## Screening of crystals that contain ruthenium with respect to formation energy

A crystal with a formation energy of −0.5179 eV/atom, within 0.0800 eV/atom, was searched for among 10 crystals that contain ruthenium. To this end, the formation energy was computed with GPAW, using PBE, for one candidate at a time. The candidates are listed below together with their known mean atomic mass.

| candidate | structure | mean atomic mass (u) |
|---|---|---|
| NiPtRu2 | Cmmm | 114 |
| AgPtRu4 | P4/mmm | 118 |
| ZrRu2W | P4/mmm | 119 |
| Ru4Ge3Sn | R3 | 93 |
| HgRuP2 | R3m | 91 |
| BaSrRu2O6 | P4/mmm | 52 |
| Al2CoRu | P4mm | 53 |
| Ni2PtRuSi2Ge2 | Pm | 77 |
| CoRu3Si4 | Pm | 59 |
| Ba2NbRuO6 | P4/mmm | 56 |

For crystals that contain ruthenium, earlier results indicate that the formation energy is mostly higher when the mean atomic mass is higher. This relation was applied in selecting the candidates.

The search was started with Ru4Ge3Sn, giving −0.1759 eV/atom. A crystal with a lower mean atomic mass was required, since the result was too high. For Ni2PtRuSi2Ge2, with 77 u, the calculation yielded −0.4238 eV/atom. The value being above the target, the next candidate was CoRu3Si4, which has a lower mean atomic mass (59 u). It gave −0.5165 eV/atom. This crystal is therefore the one that was sought, and the search was ended.